The target is a minimum direct gap of 0.88 eV for ZnPbS2 (P-6m2), with a tolerance of 0.01 eV. The setting varied is the pressure. Each run uses PBEsol in Quantum ESPRESSO. These calculations start from structures relaxed with rev-vdW-DF2. Calculations are available only at 0, 0.5, 1 and 1.5 GPa.

Run 1 is at 0 GPa and gives 1.10 eV.
The first run used an extreme setting. Its value was too high. Only settings on one side remain. The next run uses 0.5 GPa. It gives 1.02 eV.
The straight line through the last two points gives 1.37 GPa. The nearest possible setting is 1.5 GPa. There the value is 0.88 eV.
The tolerance is met. The search took three runs in total.